Target: an ionisation energy of 5.395 eV for WS2 (P6_3/mmc), within 0.020 eV, set by number of layers. Runs use rev-vdW-DF2 in VASP 6.6.1. Settings other than 1, 2, 3 and 4 layers are not available.

Starting at 2 layers gives 5.553 eV.

This is too high, and one run does not show which way to go, so a second run follows at 4 layers. It gives 5.382 eV. The result is within the tolerance, so the search stops here, after two runs.